## Which of the crystals that contain zinc meets a set shear modulus

Which of 11 crystals that contain zinc has a shear modulus of 57 GPa, within 2 GPa? We calculate the shear modulus one candidate at a time with PBEsol in VASP 6.6.1. The table below lists the volume per atom for each candidate, as known from earlier calculations.

<table>
<tr><th>candidate</th><th>structure</th><th>volume per atom (Å³)</th></tr>
<tr><td>ZnSiO3</td><td>Amm2</td><td>13.057</td></tr>
<tr><td>ZnAlPd4</td><td>Pmn2_1</td><td>14.088</td></tr>
<tr><td>ZnCd2TeS2</td><td>P3m1</td><td>25.777</td></tr>
<tr><td>Zn4TeSe2S</td><td>I-42m</td><td>22.825</td></tr>
<tr><td>HfZnN2</td><td>R-3m</td><td>10.927</td></tr>
<tr><td>ZnAl2Se4</td><td>I-4</td><td>23.572</td></tr>
<tr><td>MgZn2CdSe2S2</td><td>P3m1</td><td>23.035</td></tr>
<tr><td>ZnBeCdTe3</td><td>P3m1</td><td>27.944</td></tr>
<tr><td>Zn4CdS5</td><td>R3m</td><td>20.279</td></tr>
<tr><td>Zn2CdSeS2</td><td>I-4m2</td><td>22.047</td></tr>
<tr><td>Zn3Cd2Te2S3</td><td>R3m</td><td>24.764</td></tr>
</table>

Among crystals that contain zinc, a larger volume per atom has mostly gone with a lower shear modulus in earlier results, and the search uses this as a guide. First up is Zn3Cd2Te2S3: 17 GPa. With the result too low, we turn to ZnSiO3, which has a smaller volume per atom (13.057 Å³). Result: 43 GPa. The value lies below the target. Next is HfZnN2, whose volume per atom of 10.927 Å³ is smaller, and it gives 56 GPa. This crystal is the one sought, so the search ends after three runs.